To find an effective hole mass of 1.802 mₑ, within 0.100 mₑ, among 14 crystals that contain germanium, we calculate the effective hole mass of single candidates in turn, with PBE in VASP. The band gap of each candidate is known from earlier calculations and is listed below.

```
candidate            band gap (eV)
Mg4GeSnO8 (P3m1)               2.6
Hf2SiGeO8 (Cmmm)               1.5
Si3GeO8 (C2)                   4.7
HfSi2GeO8 (R3m)                3.8
Si7Ge (Amm2)                   0.5
ZrHfGeO6 (P3m1)                2.0
HfGeO4 (Pmmm)                  1.0
ZrSiGeN4 (Pm)                  1.9
Ti3Pt3SiGe2 (C222)             0.9
SiGe2SnO8 (P3)                 2.9
Ge2Sn2Te3S (Cm)                0.5
SiGe3O8 (Cmmm)                 1.9
Hf4Ni4Si3Ge (P-43m)            0.6
La3Ge2N3O4 (Immm)              0.3
```

For crystals that contain germanium, earlier results suggest that band gap and effective hole mass mostly rise together. A candidate with a larger band gap is therefore likely to have a larger effective hole mass, and we choose accordingly.

We begin with Si3GeO8, for which the calculation gives 2.362 mₑ. Too high, then, and so the next candidate should have a smaller band gap. We take HfSi2GeO8 (3.8 eV) and find 1.786 mₑ. That is close enough to the target of 1.802 mₑ, so this crystal is our answer.